We want to know at what strain along [1-100] under uniaxial stress the density of BaSrHgAs2 (P3m1) comes to 6.152 g/cm³, give or take 0.006 g/cm³. To find out, we run PET-MAD-S 1.6 in UPET 0.3.1. The settings we are able to run are 0, +1.5, +3 and +4.5 %, and no others.

The first setting is +4.5 %, which gives 6.112 g/cm³. A value that is too low has to be corrected, and because stretching a crystal usually lowers its density, the correction means going to +3 %. That run gives 6.141 g/cm³.

Still short of the target, though moving the right way. At 0 %, further along, the result is 6.198 g/cm³. The target lies between the results at 0 % and +3 %, so we try +1.5 %, which lies in between. It gives 6.171 g/cm³. The target of 6.152 g/cm³ lies between the results for the neighbouring settings +1.5 % and +3 %, but neither result is within the tolerance. The closer of the two is +3 %, with 6.141 g/cm³. A straight line between the two results reaches 6.152 g/cm³ at about +2.4 %.